Which of 9 crystals that contain indium has a density of states near the Fermi level of 0.460 states/eV per atom, within 0.020 states/eV per atom? The density of states near the Fermi level is calculated with PBE+D3 in GPAW, one candidate at a time. The crystal structures had been relaxed with PBE before these calculations.

For every candidate, the mean atomic mass is known in advance. The values are as follows.

```
candidate   structure  mean atomic mass (u)
InAuSeS           R3m                105.71
GaInSbAs3        P3m1                 88.51
GaInAsN          P3m1                 68.37
GaInBAs3         P3m1                 70.02
In2SbAs3        P-6m2                 96.03
InB3Sb2P2          Pm                 56.59
In2CdSnO6       P-6m2                 55.68
Ga3InSb2P2         Pm                 78.68
In3Au4Sn         Pmm2                156.38
```

Since earlier results for crystals that contain indium show a higher mean atomic mass mostly going with a higher density of states near the Fermi level, the mean atomic mass is used to guide the choice. The first result is that of InAuSeS: 0.491 states/eV per atom. The result is too high. Turning to a lower mean atomic mass, the next candidate is In2SbAs3 (96.03 u), which gives 0.470 states/eV per atom. With this, the search has found the crystal it was looking for after two runs.